### Dependence of the lattice parameter c of Mn2CoNi (Pmmm) on pressure

Calculations with PBEsol in SIESTA 5.4.2 are used to locate the pressure at which the lattice parameter c of Mn2CoNi (Pmmm) equals 4.820 Å to within 0.005 Å. Runs are available only at 0, 4, 8 and 12 GPa.

At 8 GPa, the starting point, the result is 4.838 Å. The last result is too high. Given that pressure usually shortens the lattice parameters, the search continues with 12 GPa. The result there is 4.817 Å. The value falls inside the tolerance, and the search ends here.